Runs with PBE in VASP 6.6.1 are used to find the pressure at which Si2Sn3C3 (Amm2) reaches a mean nearest-neighbour distance of 1.9869 Å. A deviation of up to 0.0020 Å is accepted. The settings available for runs are 0, 3, 6 and 9 GPa, and no others.

First run: at 0 GPa, the value is 2.0072 Å. The value so far is too high. We know that pressure usually brings the atoms closer together. This points to 3 GPa as the next setting. It gives 1.9880 Å. The run at 3 GPa gives 1.9880 Å, which meets the target of 1.9869 Å. The search took two runs.